Which biaxial strain in the (001) plane gives HfRh3 (Cu3Au type) a mean nearest-neighbour distance of 2.748 Å, to within 0.007 Å? This is determined by calculations with r2SCAN+SOC in the unnamed code. Calculations are limited to -3.6, -2.4, -1.2 and 0 %.

Run 1, at 0 %: 2.768 Å.

The current value is too high. Since stretching a crystal usually moves its atoms apart, the next run uses -2.4 %, which gives 2.702 Å.

The last two results, joined by a straight line, reach the target at about -0.7 %. At -1.2 %, the nearest available setting, the result is 2.735 Å.

-1.2 % and 0 % are adjacent and their results straddle 2.748 Å. Neither is close enough. -1.2 % gives the smaller deviation, with 2.735 Å. On a straight line, 2.748 Å would be reached at about -0.7 %.